Search among crystals of space group I4/mmm for a given volume per atom

Which of 10 crystals of space group I4/mmm has a volume per atom of 10.513 Å³, within 0.400 Å³? Candidates are calculated one after another with PBE, run in VASP. Known in advance for all candidates is the mean atomic mass, given in the following table.

```
candidate,mean atomic mass (u)
SrPd2As2,90.1
Ni5Au3,110.5
MnNi2,57.4
Ta2O5,63.1
Ti2WC3,52.6
LaFe2Si2,61.4
Sm4Co4Si5As2,75.2
FeNi3,58.0
Sm2MnPd2Sb4,117.3
TiNb4N5,49.0
```

Previous results for crystals of space group I4/mmm indicate that a higher mean atomic mass mostly comes with a larger volume per atom. Candidates were chosen with this in mind. A first calculation, for FeNi3, gives 11.095 Å³. Too high. Next comes MnNi2, whose mean atomic mass is lower (57.4 u). Result: 11.790 Å³. The result for MnNi2 moved away from the target, against the rule of thumb. So the mean atomic mass is not all that counts. The search continues. To bring the result down, TiNb4N5 is calculated next, with a lower mean atomic mass of 49.0 u. It gives 10.576 Å³. The target of 10.513 Å³ is met by this crystal. The search is complete after three runs.